Using PBEsol in VASP 6.6.1, I searched for the pressure at which the calculated entropy at 298 K of CaSe (rock salt) equals 34.31 J/(K·mol of atoms) to within 0.10 J/(K·mol of atoms). Calculations can be carried out only at the following settings: 0, 1, 2 and 4 GPa.

I started the search at 0 GPa, which gave 34.92 J/(K·mol of atoms).

Starting from an extreme setting gave a value that was too high. With every remaining setting on one side, 2 GPa was tried next, and the result was 33.71 J/(K·mol of atoms).

From a linear estimate through the last two points, the target should lie at roughly 1.0 GPa. I chose 1 GPa as the nearest available setting, which gave 34.29 J/(K·mol of atoms).

This lies within the tolerance around the target of 34.31 J/(K·mol of atoms), so I ended the search after three runs.